Which of the single layers has the wanted electron affinity

This entry searches 10 single layers for one with an electron affinity of 4.85 eV, within 0.10 eV. Candidates are calculated one by one with MS2 in GPAW 26.7.0. Before these calculations, all structures had been relaxed with r2SCAN. The table below gives the band gap of every candidate. These values come from earlier calculations.

| candidate | band gap (eV) |
|---|---|
| MoSeS | 1.51 |
| ZnI2 | 2.31 |
| VSeS | 0.52 |
| CoI2 | 0.98 |
| ZnH2O2 | 2.58 |
| WSeS | 1.67 |
| CaH2O2 | 4.19 |
| WMoSe4 | 1.46 |
| ZnCoBr4 | 1.74 |
| HfSnO3 | 3.64 |

For single layers, earlier results indicate that the electron affinity is mostly smaller where the band gap is larger. The search uses this to decide which candidate to try.

Starting with CaH2O2 gives an electron affinity of 0.94 eV.

This is too low. The next candidate is WMoSe4, whose band gap is smaller, at 1.46 eV. It gives 3.95 eV.

A straight line through the last two results puts the target at a band gap of about 0.64 eV. Of the candidates left, VSeS comes nearest, with 0.52 eV. It gives 5.52 eV.

The last two results, joined by a straight line, point to a band gap of about 0.92 eV. CoI2, at 0.98 eV, is the closest left. It gives 4.84 eV.

That matches 4.85 eV. Search done after four runs.